At what biaxial strain in the (0001) plane does the maximum zone-centre phonon frequency without LO shift of GaCuO2 (P6_3/mmc) come to 760 cm⁻¹, within 1 cm⁻¹? This is settled by calculations with UPET 0.3.1 using PET-OMAD-S+D3(BJ). Calculations are available only at 0, +1, +2 and +3 %, so the answer has to be drawn from these settings.

Starting at 0 %, one obtains 764 cm⁻¹. A value that is too high at the very end of the range leaves only the settings on one side to be tried, and the search accordingly moved to +1 %, where the result was 759 cm⁻¹. Since this meets the target of 760 cm⁻¹ within the tolerance, the search ended here, having required two runs in all. Between the calculated settings, exactly 760 cm⁻¹ would correspond to roughly +0.80 %.